### Adjusting biaxial strain in the (001) plane to reach a target minimum direct gap in Ca2GeO4 (I4/mmm)

We want the biaxial strain in the (001) plane at which Ca2GeO4 (I4/mmm) has a minimum direct gap of 5.455 eV, with a tolerance of 0.020 eV. Each run is an HSE06 calculation in VASP. For this question, the set of allowed settings is fixed: -1.5, -0.75, 0, +0.75 and +1.5 %.

The first run, at 0 %, gives 5.633 eV.

The value is above the target. With only one run we cannot tell which way to move, so we try -1.5 %. The result is 5.807 eV.

A linear estimate from the last two runs puts the target near +1.53 %. We use the closest available setting, +1.5 %. It gives 5.468 eV.

The result meets the target of 5.455 eV within the tolerance. The search stops here.